For MgZn4O5 (R-3m), we search for the biaxial strain in the (0001) plane that gives a mean nearest-neighbour distance of 2.146 Å within 0.001 Å, calculating each setting with MACE-MPA-0 in MACE. Keep in mind that calculations are available only at -1.5, -1, -0.5 and 0 %, so the answer has to be one of these settings.

A first run at 0 % gives 2.155 Å.

So far the result is too high. Recall that stretching a crystal usually moves its atoms apart. Following that, we try -1 % next and obtain 2.146 Å.

That is within the tolerance, which ends the search after two runs.